At which share of Mg replaced by Cd does the volume per atom of Mg2Ge (antifluorite) equal 22.0 Å³, within 0.1 Å³? PET-OMat-S calculations in UPET are used to answer this. Runs are available at 0, 25, 50, 75 and 100 % and at no intermediate or further settings.

The first calculation is done at 25 % and gives 22.6 Å³. The first value exceeds the target. To find which way to go, 0 % is tried next, which gives 22.0 Å³. This meets the target within the tolerance. The search stops here, with two runs made in total.